# Matching a target effective electron mass within a set of crystals of three elements

Our question is which of 11 crystals of three elements has an effective electron mass of 0.76 mₑ, allowing a tolerance of 0.02 mₑ. We calculate the effective electron mass with LDA in GPAW, one candidate after another. The band gap of each candidate is already known from earlier calculations, and the table below lists it.

\begin{tabular}{lr}
\hline
candidate & band gap (eV) \\
\hline
Y2CdSe4 (spinel) & 0.385 \\
ScAlO3 (R-3) & 4.471 \\
Al2CS (R3m) & 0.756 \\
K5SCl3 (P-62m) & 0.745 \\
ZnCd5Te6 (P3m1) & 0.607 \\
Al4As3P (P3m1) & 1.542 \\
LuAlO3 (R3c) & 5.279 \\
GeSeS (P1) & 1.306 \\
CsLi3Br4 (Pm-3m) & 2.772 \\
ZnSnO3 (C2/m) & 0.882 \\
GaBP2 (P-6m2) & 0.681 \\
\hline
\end{tabular}

We can let earlier results guide the search. Among crystals of three elements, those with a larger band gap have mostly also shown a larger effective electron mass.

For Y2CdSe4, the first candidate, the result is 0.13 mₑ. To bring the value up toward the target, we pick a crystal with a larger band gap, namely Al4As3P with 1.542 eV. It yields 0.34 mₑ. That falls short of the target, so we move to a larger band gap and calculate CsLi3Br4 (2.772 eV). The result is 0.37 mₑ. The result is too low. Following our rule, we turn to ScAlO3, which has a larger band gap of 4.471 eV, and obtain 2.48 mₑ. At this point the search has come to an end without a match. Judging from the results so far and the rule that guided the search, the crystal we are looking for should have a band gap between 2.772 eV and 4.471 eV. However, none of the candidates we have not yet tried falls in that range, so there is nothing left to test. The closest result we obtained was that of CsLi3Br4, at 0.37 mₑ, after four runs in total.